The search is among 12 crystals that contain nickel. The target is a density of 9.373 g/cm³, within 0.300 g/cm³. Calculations are made singly, with PBEsol in VASP. The mean atomic mass is already known for each candidate. It is listed below.

<table>
<tr><th>candidate</th><th>structure</th><th>mean atomic mass (u)</th></tr>
<tr><td>NiCu</td><td>P3m1</td><td>61.1</td></tr>
<tr><td>CoNi2Cu4Pt</td><td>P4/mmm</td><td>78.2</td></tr>
<tr><td>V2CoNiSi2</td><td>P-4m2</td><td>45.9</td></tr>
<tr><td>NiPt</td><td>WC type</td><td>126.9</td></tr>
<tr><td>HfNiSi</td><td>half-Heusler</td><td>88.4</td></tr>
<tr><td>TiNiSiGe</td><td>Pmn2_1</td><td>51.8</td></tr>
<tr><td>FeCo2NiPd4</td><td>Pm</td><td>82.3</td></tr>
<tr><td>Sr2FeNiO6</td><td>P4/mmm</td><td>38.6</td></tr>
<tr><td>NiPd2PtGe2</td><td>P-6m2</td><td>102.0</td></tr>
<tr><td>YNiSb</td><td>half-Heusler</td><td>89.8</td></tr>
<tr><td>TiNi</td><td>P4/mmm</td><td>53.3</td></tr>
<tr><td>Al3NiPt4</td><td>P3m1</td><td>115.0</td></tr>
</table>

Earlier results for crystals that contain nickel show that those with a higher mean atomic mass mostly have a higher density. This is used to guide the choice.

A first calculation is made for TiNi. It gives 6.776 g/cm³. This is too low. So a crystal with a higher mean atomic mass is taken next: CoNi2Cu4Pt, with 78.2 u. It gives 11.269 g/cm³. A linear estimate points to a mean atomic mass of about 67.7 u. Among the remaining crystals, NiCu is closest (61.1 u). For it, 9.374 g/cm³ is found. With this crystal, the search is complete after three runs.